On the number of layers required for a prescribed minimum direct gap of SnO (P4/nmm)

For SnO (P4/nmm), the number of layers is sought at which the minimum direct gap comes to 1.87 eV, with a tolerance of 0.05 eV. The runs are PBE+D3 calculations performed in VASP 6.6.1. The calculations were performed on structures relaxed beforehand with PBE+D3(BJ). Only the settings 1, 2, 3 and 4 layers are accessible to the calculations.

The initial run is made at 1 layer and yields 3.18 eV. The search began at an extreme of the available settings. The value obtained there was too high, which leaves only settings on one side. Of these, 2 layers is taken next and gives 2.16 eV. The last step went in the right direction but not far enough. The next run, at 4 layers, further along, gives 1.77 eV. The target is enclosed by the runs at 2 layers and 4 layers. A run at 3 layers, which lies between them, gives 1.90 eV. With this result inside the tolerance, the search ends.